Finding a target volume per atom among crystals of three elements

Using optB88-vdW in SIESTA, we calculate the volume per atom of 10 crystals of three elements one by one until one reaches 31.628 Å³, within 0.800 Å³.

Before the search begins, the mean atomic mass is already available for every candidate, as shown below.

```
candidate          mean atomic mass (u)
CoH2O2 (P-3m1)                     18.6
SnPbCl6 (Pmma)                     67.3
Zr4HfN5 (R-3m)                     61.3
CoNi2Sn (Heusler)                  73.8
AgH2N (P4_2/ncm)                   31.0
TcWO6 (P4/mmm)                     47.1
Cd6Se5S (R3)                       91.8
MgZn5O6 (P31m)                     37.3
AuTe2I (Pmma)                     144.8
Sc4GaN5 (I4/m)                     32.0
```

For crystals of three elements, previous results suggest a simple guide: where the mean atomic mass is higher, the volume per atom is mostly larger as well. The candidates are picked with this in mind. The search starts with CoNi2Sn, which gives 13.356 Å³. The value is too low. A higher mean atomic mass should help, so AuTe2I (144.8 u) is next. Its result is 31.343 Å³. This crystal is the one that was looked for, so the search ends here.